Among 12 films with (0001) faces, a crystal with a work function of 5.01 eV is sought, within a tolerance of 0.06 eV. Each candidate is calculated in turn, with LDA in SIESTA. From previous calculations, the following values of the mean nearest-neighbour distance are known for the candidates.

```
candidate        crystal structure                     film  mean nearest-neighbour distance (Å)
Mg3Ni2O5(0001)                   –  11 Å, Ni at the surface                                2.019
TcW(0001)                        –    9 Å, W at the surface                                2.686
Co2Cu5(0001)                     –  14 Å, Co at the surface                                2.461
Tl(0001)                         –  14 Å, Tl at the surface                                3.273
Mg(0001)                       hcp                    7.7 Å                                3.131
Sb(0001)                      R-3m                   14.7 Å                                2.919
Al2Tl3(0001)                     –  14 Å, Al at the surface                                3.081
Mg3Ag3Au2(0001)                  –  10 Å, Mg at the surface                                2.807
ReTc(0001)                       –   9 Å, Re at the surface                                2.588
Cu(0001)                       hcp                   16.6 Å                                2.479
Ti3Sn(0001)                      –   7 Å, Sn at the surface                                2.809
Tl3Cd2(0001)                     –  14 Å, Cd at the surface                                3.172
```

Among films with (0001) faces, a larger mean nearest-neighbour distance has in earlier results mostly gone with a smaller work function, and the selection is made accordingly.

For Tl3Cd2(0001), the first candidate, the calculation gave 3.94 eV. Too low. Following the rule of thumb, ReTc(0001) was chosen next for its smaller mean nearest-neighbour distance of 2.588 Å, and it gave 5.00 eV. This identifies the crystal in question, and no further candidates were examined.